We search 12 crystals of four elements for a minimum direct gap of 1.188 eV, within 0.100 eV, using HSE06@PBE calculations in GPAW 26.7.0, one candidate after another. Before these calculations, the structures had been relaxed with another method, PBEsol.

The following table gives the mean atomic mass, which is known in advance for all candidates:

| candidate | mean atomic mass (u) |
|---|---|
| SiGe2SnO8 (Pm) | 35.0 |
| In4SiSnO10 (Amm2) | 47.9 |
| PbBiClO2 (Cmcm) | 96.7 |
| Mg6WSeO12 (R-3) | 30.0 |
| BaLi2Ta2O7 (I4/mmm) | 52.1 |
| Ba2NbBiO6 (Pmm2) | 67.3 |
| GaInAsP (Pmn2_1) | 72.6 |
| Cs2Pb2Br3Cl3 (Pmmm) | 102.6 |
| AlGa4InN6 (P3m1) | 42.1 |
| Zr3Si2GeN8 (Pm) | 36.8 |
| YGa2BN4 (Pm) | 36.9 |
| Li2H2SeO5 (P2_1) | 17.5 |

The choice is guided by earlier results for crystals of four elements, where a smaller minimum direct gap is mostly found together with a higher mean atomic mass.

Starting with SiGe2SnO8, the result is 3.593 eV.

Too high. A higher mean atomic mass is needed, so GaInAsP (72.6 u) is next, giving 1.250 eV.

This crystal matches the target of 1.188 eV within the tolerance, so it is the one we were looking for.